Crystals that contain nitrogen screened by effective electron mass

Here the question is which of 9 crystals that contain nitrogen reaches an effective electron mass of 0.106 mₑ, give or take 0.020 mₑ. The effective electron mass is computed for one candidate at a time, with PBE in Elk. The minimum direct gap of each candidate is known from earlier calculations and is listed in the table below.

\begin{tabular}{lrr}
\hline
candidate & structure & minimum direct gap (eV) \\
\hline
GaN & wurtzite & 1.724 \\
ScAlN2 & R-3m & 2.566 \\
SrZn2N2 & P-3m1 & 0.446 \\
Ca2NF & P-3m1 & 1.632 \\
BN & wurtzite & 8.234 \\
ScInN2 & R-3m & 2.311 \\
CaZn2N2 & P-3m1 & 0.628 \\
ScGaN2 & R-3m & 2.654 \\
ScAlN2 & P4/mmm & 0.749 \\
\hline
\end{tabular}

The choice is guided by earlier results for crystals that contain nitrogen, in which a larger minimum direct gap mostly goes with a larger effective electron mass. The search begins with ScAlN2 (P4/mmm), for which the effective electron mass is 0.249 mₑ. Since the result is above the target, the next candidate should have a smaller minimum direct gap. We choose SrZn2N2 (0.446 eV), which gives 0.074 mₑ. The result is too low. Going to a larger minimum direct gap leads us to CaZn2N2 (minimum direct gap 0.628 eV), with a result of 0.104 mₑ. The result is within the tolerance, so this is the crystal we were looking for.